## Finding the pressure at which CaLi2SiO4 (I-42m) has the lattice parameter c we want

Take CaLi2SiO4 (I-42m). We change its pressure until the lattice parameter c is 6.33 Å, within 0.02 Å. The calculations are PET-MAD-S 1.6, done in UPET 0.3.1. Nothing between the listed points is computed. The available settings are 0, 2.5, 5, 7.5 and 10 GPa.

We start at 0 GPa. The result is 6.46 Å. Right now we are too high. From physics, pressure usually shortens the lattice parameters. So the next run should use 2.5 GPa. That run gives 6.36 Å. That step went the right way, but not far enough. So we go further, to 5 GPa. It gives 6.27 Å. So no available setting meets the target of 6.33 Å. The neighbours 2.5 GPa and 5 GPa bracket it. Both results miss the tolerance. The nearer one is 2.5 GPa, giving 6.36 Å. A linear estimate puts the target at about 3.3 GPa.